So, for Pb4SeS3 (R-3m), we're looking for the pressure where the density comes out at 8.26 g/cm³, within 0.04 g/cm³. Each run is a PBE calculation in VASP. Our options for the calculation are 0, 1.5, 3 and 6 GPa. Any answer has to be one of these.

Our first run is at 1.5 GPa, and it returns 7.70 g/cm³. Here is the reasoning. The value is too low, and pressure raises the density. Following that, we pick 6 GPa and get 8.24 g/cm³. Here the result is inside the tolerance, and the search is done after two runs.